**Target volume per atom of MgZnO2 (Cmmm): determination of the biaxial strain in the (001) plane**

Target: a volume per atom of 12.56 Å³ for MgZnO2 (Cmmm), within 0.02 Å³, set by biaxial strain in the (001) plane. Runs use rigid-ion Morse in LAMMPS. Runs can be performed at -1.6, -0.8, 0, +0.8 and +1.6 % and at no other setting.

First run: −1.6 %, with 12.21 Å³. The current value is too low. It is known that stretching a crystal usually gives it more volume, so the search moves to −0.8 % and obtains 12.29 Å³. The last two runs, joined by a straight line, reach the target at about +1.90 %. The run at +1.6 %, the nearest setting, yields 12.56 Å³. The target 12.56 Å³ is met within the tolerance, which ends the search after three runs.